## Finding the biaxial strain in the (001) plane that gives ZrNb2N3 (Immm) the wanted mean nearest-neighbour distance

We looked for the biaxial strain in the (001) plane at which the mean nearest-neighbour distance of ZrNb2N3 (Immm) comes to 2.2040 Å, give or take 0.0020 Å. All runs were done with r2SCAN in VASP 6.6.1. We only have calculations at -2, -1, 0, +1 and +2 %, so those are the settings to choose from.

The search begins at -2 %, with a result of 2.1833 Å. The value so far is too low. Since stretching a crystal usually moves its atoms apart, the next setting to try is 0 %, which gives 2.2048 Å. This is close enough to the target of 2.2040 Å, and the search ends after two runs. For exactly 2.2040 Å, interpolation between the runs suggests about -0.07 %.